For AlGa3P4 (Amm2) I wanted the pressure at which the lattice parameter b reaches 7.686 Å, within 0.009 Å. I searched for it with SevenNet-l3i5 calculations in SevenNet. The available settings are 0, 1.5, 3, 4.5 and 6 GPa. No runs are possible between or beyond these values.

I started at 4.5 GPa, which gave 7.648 Å. At this point the result was too low. It is known that pressure usually shortens the lattice parameters, and that told me which side to search on. The next setting was 3 GPa, with a result of 7.689 Å. Since this lies within the tolerance, no further runs were needed. The search took two runs in total. By interpolating between the runs, I place the exact target of 7.686 Å at about 3.11 GPa.